Tuning the formation energy of YScN2 (C2) by share of Y replaced by Al

At which share of Y replaced by Al does the formation energy of YScN2 (C2) reach -1.679 eV/atom, within 0.010 eV/atom? Calculations with PET-OMat-S+D3(BJ) in UPET 0.3.1 answer this. Calculations can be done at 0, 33.3, 66.7 and 100 % and at no other setting.

The first run, at 0 %, gives -1.978 eV/atom. A value that is too low at the outermost setting leaves a single direction open. The search therefore continues with 33.3 % and obtains -1.818 eV/atom. A straight line through the two latest results crosses the target near 62 %. The closest available setting is 66.7 %, and it yields -1.706 eV/atom. The last change went the right way without reaching the target. Continuing to 100 % gives -1.673 eV/atom. With this value the target of -1.679 eV/atom is met, and no further run is needed. To reach exactly -1.679 eV/atom, the setting would need to be about 93.9 %, as interpolation between runs shows.